# Selecting from crystals that contain tin by band gap

Among 13 crystals that contain tin, one with a band gap within 0.1 eV of 1.2 eV is sought. Calculations with LDA in GPAW are run for one candidate at a time. All structures were first relaxed with PBEsol, and these relaxed structures were used here. Already available for all candidates is the mean atomic mass, given in this table.

| candidate | structure | mean atomic mass (u) |
|---|---|---|
| Si3SnO8 | Pmmm | 28 |
| SiSnPbC | Pmn2_1 | 92 |
| MgHgSnSe2S2 | C2 | 81 |
| SiGe2SnO8 | Pmmm | 35 |
| CdCu2SnTe4 | I-42m | 109 |
| GeSnTe2 | R-3m | 112 |
| Ca3Ta4SnO14 | R-3m | 54 |
| SiGe2SnO8 | P3m1 | 35 |
| SnSe2 | rutile | 92 |
| GeSnO4 | F-43m | 43 |
| MgCd3Sn2O6 | P3m1 | 58 |
| SnPI | Cm | 92 |
| ZrHf2SnO8 | Pmmm | 58 |

Within crystals that contain tin, earlier results point to a smaller band gap for those with a higher mean atomic mass, in most cases. This serves as a guide in the search.

Starting with SiSnPbC, the calculation gives 0.0 eV.

That is too low, so a crystal with a lower mean atomic mass comes next: MgCd3Sn2O6, with 58 u. It gives 0.0 eV.

Too low. The search turns to Si3SnO8, whose mean atomic mass of 28 u is lower, and finds 3.0 eV.

A straight line through the last two results puts the target at a mean atomic mass of about 46 u. Of the remaining candidates, GeSnO4 comes nearest (43 u), and it gives 1.8 eV.

By a linear estimate from the last two results, the target corresponds to a mean atomic mass of about 50 u. Among those left, Ca3Ta4SnO14 is nearest with 54 u. It gives 1.3 eV.

This is the crystal that was looked for, so the search ends here.